### Finding the biaxial strain in the (010) plane for a target density in CoNi2Cu3P3 (Amm2)

This search concerns CoNi2Cu3P3 (Amm2) and its density. The target is 7.308 g/cm³, with a tolerance of 0.006 g/cm³. The setting to vary is the biaxial strain in the (010) plane, and the runs use vdW-DF-C09 in SIESTA. We can run calculations at the following settings only: -1.5, -1, -0.5 and 0 %.

The first run is at 0 %. It gives 7.289 g/cm³. At this point the value is too low. The relevant fact is that stretching a crystal usually lowers its density. This points to -1 % as the next setting. The run gives 7.348 g/cm³. By a linear estimate, the target lies at about -0.32 %. We take the nearest available setting, -0.5 %. The result is 7.319 g/cm³. Settings -0.5 % and 0 % sit next to each other in the range. Their results bracket the target of 7.308 g/cm³. Yet both are outside the tolerance. We report -0.5 % as the closest, with 7.319 g/cm³. A linear estimate between them gives about -0.32 %.